For SiGe (zinc blende), the thickness of a hydrogen-capped film with (110) faces is changed until the minimum direct gap is 2.473 eV, within 0.060 eV. All runs are done with PBE0@PBE in GPAW. Before these calculations, the structures had been relaxed with r2SCAN. Only the values 3.9, 5.9, 7.8 and 9.8 Å can be sampled in the calculations.

The search begins at 3.9 Å, which gives 3.542 eV. Run one used the outermost setting, and the value came out too high. The remaining settings are all on one side. The search moved to 7.8 Å. This run gave 2.491 eV. The value is within the tolerance. No further runs are needed. The search took two runs.